This entry seeks the biaxial strain in the (0001) plane at which Al2AsP (P3m1) has a band gap of 1.23 eV. A deviation of 0.03 eV is accepted. The runs use PBE in CP2K 2026.2. The permitted settings are 0, +1.2, +2.4 and +3.6 %. Runs at other settings are not possible.

Starting at 0 % gives a value of 1.74 eV.

The opening run used the extreme setting at one end. Its value lay above the target. The remaining candidates all lie on one side of it. Of these, +1.2 % comes next. It yields 1.68 eV.

The direction was right, the step too short. A run at +2.4 % goes further. The result is 1.51 eV.

By a linear estimate, the target lies near +4.4 %. The next run uses +3.6 %, which is nearest. It gives 1.24 eV.

The tolerance is met. The search is complete after four runs.